The task is to find, among 10 crystals of space group Cm that contain sulfur, one whose formation energy is -1.09 eV/atom within 0.04 eV/atom. Calculations use r2SCAN in GPAW, one crystal at a time. Each candidate's mean atomic mass is known beforehand, as listed below.

| candidate | mean atomic mass (u) |
|---|---|
| Ta2Nb4S15 | 57.83 |
| Cd7Te5SeS | 109.71 |
| SnPb2Te2S | 136.73 |
| ZnCd4SeS4 | 72.22 |
| Pb2Sb2Te3S2 | 122.76 |
| Mg3CdSe2S2 | 50.92 |
| MgZnCd2S4 | 55.34 |
| Sn2Sb2Te3S2 | 103.10 |
| Zn4Se3S | 66.31 |
| Ge2Sb2Te3S2 | 92.86 |

Among crystals of space group Cm that contain sulfur, a higher mean atomic mass has mostly gone with a higher formation energy in earlier results, and the choice follows this.

For Pb2Sb2Te3S2, the first candidate, the result is -0.28 eV/atom.

That is too high, so a crystal with a lower mean atomic mass is next: Zn4Se3S, at 66.31 u. It gives -0.89 eV/atom.

Too high, so next is Mg3CdSe2S2, with its lower mean atomic mass (50.92 u). It comes out at -1.36 eV/atom.

A linear estimate gives a mean atomic mass of about 59.76 u. The closest remaining candidate is Ta2Nb4S15, at 57.83 u, with -0.89 eV/atom.

The last two results, on a straight line, call for a mean atomic mass near 54.89 u. MgZnCd2S4 comes closest with 55.34 u and gives -1.06 eV/atom.

This is the crystal that was sought, and the search ends.